NiSi3P4 (I-42m): lattice parameter c against pressure

The question is what pressure brings the lattice parameter c of NiSi3P4 (I-42m) to 10.175 Å, give or take 0.009 Å. It is settled by MACE-MPA-0 calculations in MACE 0.3.16. Runs are possible only at 0, 2, 4 and 6 GPa.

The first run, at 4 GPa, gives 10.201 Å.

So far the result is too high. It is known that pressure usually shortens the lattice parameters. The search therefore moves to 6 GPa, which gives 10.158 Å.

The search ends without a match. 4 GPa and 6 GPa are neighbours among the available settings, and their results bracket 10.175 Å, yet both fall outside the tolerance. The closer one is 6 GPa, with 10.158 Å. Linear interpolation puts the target at about 5.2 GPa.